**Screening of point defects in crystals that contain nitrogen for a target change in volume per atom**

The 13 candidates are point defects in crystals that contain nitrogen, and the aim is a change in volume per atom of 10.9 % within 0.4 %. Calculations use r2SCAN in GPAW 26.7.0, one candidate per run.

The candidates and their distance to the site's neighbours, taken from earlier calculations:

| candidate | crystal structure | defect | mean distance to neighbours (Å) |
|---|---|---|---|
| Si2GeN4 | spinel | S-doped, cell of 28 atoms | 2.22 |
| Si3Ge3N8 | R-3m | S-doped, cell of 28 atoms | 2.22 |
| Si5GeN8 | Cc | Ce-doped, cell of 28 atoms | 2.17 |
| Ta2W3CN4 | P-6m2 | 25% O | 2.41 |
| Al3Ga3PN5 | P1 | 20% S | 2.37 |
| TaNb2CN2 | Imm2 | 25% Hf, +1.5% biaxial strain in the (001) plane | 2.26 |
| GaAlN2 | R3m | P-doped, cell of 28 atoms | 2.22 |
| Sc3InN4 | I4/mmm | 25% C | 2.30 |
| AlBPN | Pmm2 | 25% C | 1.67 |
| Ga4P3N | Cm | 16.7% C | 2.03 |
| Ti6C5N | P-3m1 | 16.7% Hf | 2.26 |
| AlN | zinc blende | Cd-doped, cell of 54 atoms | 2.15 |
| TiMoN2 | P-6m2 | 25% Sn | 2.07 |

Among point defects in crystals that contain nitrogen, a larger distance to the site's neighbours has mostly gone with a larger change in volume per atom in earlier results. The choice is guided by this.

The search starts with S-doped Si3Ge3N8, for which a change in volume per atom of 5.1 % is obtained.

Below target, so the next candidate has a larger distance to the site's neighbours: Ta2W3CN4 with 25% O at 2.41 Å, giving 13.1 %.

From a straight line through the two latest results, a distance to the site's neighbours of about 2.36 Å is expected to meet the target. Al3Ga3PN5 with 20% S, with 2.37 Å, is nearest among the remaining ones. Result: 10.9 %.

This crystal is the one sought, and the search ends.